### Finding the biaxial strain in the (100) plane that gives TiNbO4 (Cmmm) the wanted mean nearest-neighbour distance

This search looks for the biaxial strain in the (100) plane at which the mean nearest-neighbour distance of TiNbO4 (Cmmm) equals 1.9621 Å, with a tolerance of 0.0020 Å. The calculations are done with PET-OMAD-S in UPET 0.3.1. Only the settings -3, -2, -1 and 0 % can be computed.

The first run, at 0 %, gives 1.9759 Å. It is established that stretching a crystal usually moves its atoms apart. With the value so far too high, the search continues at −2 %. The result is 1.9483 Å. A straight line through the last two runs reaches the target at about −1.0 %. The nearest available setting is −1 %, which gives 1.9626 Å. This is within the tolerance, and the search ends.